Question: which of 12 crystals that contain silicon has a formation energy of -0.6637 eV/atom, within 0.0900 eV/atom? The formation energy is calculated for one candidate at a time, with WC in SIESTA.

Earlier calculations give the volume per atom of each candidate:

| candidate | structure | volume per atom (Å³) |
|---|---|---|
| Zn2SiSnN4 | Pc | 11.920 |
| SiC | P6_3mc | 10.507 |
| Si2SnPb | P3m1 | 28.665 |
| ZrSiC2 | P3m1 | 13.365 |
| Zr6AlSiC4 | P-6m2 | 15.337 |
| HfTiSi | P6_3/mmc | 16.393 |
| TiSiN2O | Cc | 14.144 |
| HfZn2SiO6 | R3 | 9.999 |
| HfSi5Ge6 | Cm | 22.815 |
| Si3Ge2SnC2 | Cm | 16.261 |
| Si5Sn3 | P-43m | 25.375 |
| SiGePb4C2 | Pm | 25.114 |

For crystals that contain silicon, earlier results link a larger volume per atom with a higher formation energy in most cases. Candidates are picked with this in mind.

First candidate: SiGePb4C2, with a formation energy of 1.0879 eV/atom. To bring the value down, TiSiN2O is chosen (volume per atom 14.144 Å³, smaller). Result: -1.8727 eV/atom. By a straight-line estimate the target lies at a volume per atom of about 18.624 Å³. Next is HfTiSi (16.393 Å³), the closest left: -0.6155 eV/atom. Match found. The search ends with this crystal.